**Finding the biaxial strain in the (001) plane that gives Li3Mn3SbO8 (C2/m) the wanted density**

Here the target is a density of 4.463 g/cm³ for Li3Mn3SbO8 (C2/m), within 0.010 g/cm³, and the quantity we vary is the biaxial strain in the (001) plane. Calculations are done with PBEsol in VASP. Keep in mind that calculations are available only at 0, +1.2, +2.4 and +3.6 %, so the answer has to be one of these settings.

The calculation at 0 % comes out at 4.619 g/cm³.

So far the result is too high. Recall that stretching a crystal usually lowers its density. Following that, we try +2.4 % next and obtain 4.458 g/cm³.

The run at +2.4 % gives 4.458 g/cm³ and meets the target of 4.463 g/cm³, after two runs.

For the record, interpolation between the runs places exactly 4.463 g/cm³ near +2.33 %.